# Finding a target band gap among crystals of space group P4mm that contain oxygen

I tried to identify which of 11 crystals of space group P4mm that contain oxygen has a band gap matching 2.24 eV within 0.09 eV. For this I ran MS2 calculations in GPAW, one candidate at a time. All structures were taken from an earlier relaxation with rev-vdW-DF2. Before calculating anything, I listed the known mean atomic mass of every candidate.

| candidate | mean atomic mass (u) |
|---|---|
| Zn2GePbO4 | 59.32 |
| HfPbO3 | 86.74 |
| PbTiO3 | 60.61 |
| GeSnO2 | 55.83 |
| Zn3CuGe2O6 | 41.74 |
| ZnSnO2 | 54.02 |
| SnPbO3 | 74.78 |
| CdSnO2 | 65.78 |
| ZnGeO2 | 42.50 |
| PbZrO3 | 69.28 |
| CuSnO2 | 53.56 |

My choice was guided by a trend in earlier results for crystals of space group P4mm that contain oxygen: those with a higher mean atomic mass mostly also have a larger band gap.

The first candidate I calculated was SnPbO3, and its band gap came out as 1.49 eV. To bring the result up, I went to HfPbO3, which has a higher mean atomic mass (86.74 u). Its result was 2.26 eV. I took this crystal as the answer, having made two runs.